I looked for the biaxial strain in the (001) plane at which the density of Ta3W2C5 (Immm) hits 14.97 g/cm³ (tolerance 0.02 g/cm³), using PBE in the unnamed code. Runs are only available at -1, -0.5, 0, +0.5 and +1 %.

First run at 0 %, result 14.78 g/cm³.

Since stretching a crystal usually lowers its density and the value so far is too low, -1 % is the next setting to try. It gives 14.97 g/cm³.

Close enough to 14.97 g/cm³, so that ends the search after two runs.